## Searching among crystals that contain oxygen for a given band gap

Among 12 crystals that contain oxygen, one with a band gap of 3.29 eV, within 0.10 eV, is sought. Candidates are calculated one at a time with PBE in VASP 6.6.1. All structures had first been relaxed, using r2SCAN.

The candidates and their known mean atomic mass are as follows:

| candidate | structure | mean atomic mass (u) |
|---|---|---|
| ZnAlGaO4 | Imma | 32.3 |
| BaSr2Hf3O9 | P-3m1 | 66.1 |
| RbBiO2 | R-3m | 81.6 |
| La2YNbO7 | Ama2 | 52.0 |
| RbKNb2O6 | P4/mmm | 40.6 |
| Y2Si2O7 | P2_1/c | 31.5 |
| In2O3 | P-3m1 | 55.5 |
| In2Sn3O6 | I4/mmm | 62.0 |
| MgAlGaO4 | Imma | 26.4 |
| BaSr2Zr3O9 | P-3m1 | 48.7 |
| Zn4SiGeO8 | I-4 | 35.0 |
| TaAlO4 | Cmc2_1 | 45.3 |

Earlier results for crystals that contain oxygen show that those with a higher mean atomic mass mostly have lower values of band gap. This guides the choice. For In2O3, the first candidate, the band gap is 0.77 eV. That is too low, so a crystal with a lower mean atomic mass comes next: MgAlGaO4, with 26.4 u. It gives 4.07 eV. Through the last two results, a straight line meets the target near a mean atomic mass of 33.3 u. ZnAlGaO4, with 32.3 u, is closest of those left and gives 3.29 eV. The search therefore ends here with the crystal sought.